## TiCoGe (P-62m): setting the volume per atom through the choice of biaxial strain in the (0001) plane

To find the biaxial strain in the (0001) plane at which TiCoGe (P-62m) has a volume per atom of 13.68 Å³ (within 0.02 Å³), I ran a series of MACE-MPA-0 calculations in MACE. Calculations can only be run at the following settings: -1.5, -0.75, 0, +0.75 and +1.5 %.

At 0 %, the calculation gives 13.77 Å³.

Because stretching a crystal usually gives it more volume, and the current value is too high, the appropriate next step is -0.75 %. The run there gives 13.68 Å³.

With the result inside the tolerance, the search stops at this point.